This section searches 12 crystals of space group Pm for one with a Young's modulus of 117.82 GPa to within 10.00 GPa, calculating the Young's modulus of each candidate in turn with PET-OMAD-S+D3(BJ) in UPET 0.3.1. The candidates and their volume per atom, taken from earlier calculations:

```
candidate       volume per atom (Å³)
Mo4Te5S3                        20.7
In6SbAs4P                       27.8
WMoSe2S2                        17.6
Y2Sc4GaInN8                     11.6
HfSi7C8                         10.8
Al3GaSb2As2                     24.9
W2Mo2Te5SeS2                    20.9
Al2In4B2Sb3As5                  24.0
Si2GePbO8                        9.5
Bi4Sb4Te6SeS5                   26.9
MoTeSe                          21.0
Mg3Zn2Cd3S8                     21.8
```

Trend for crystals of space group Pm from earlier results: larger volume per atom, mostly lower Young's modulus. The search follows this trend.

Starting with In6SbAs4P gives 62.88 GPa. This is too low, so a crystal with a smaller volume per atom is next: Al3GaSb2As2, with a volume per atom of 24.9 Å³. It gives 81.18 GPa. From the last two results, a linear estimate places the target at a volume per atom of about 19.1 Å³. The candidate nearest to this is WMoSe2S2, with a volume per atom of 17.6 Å³. It gives 121.80 GPa. With a deviation from 117.82 GPa inside the tolerance, this crystal is the one sought.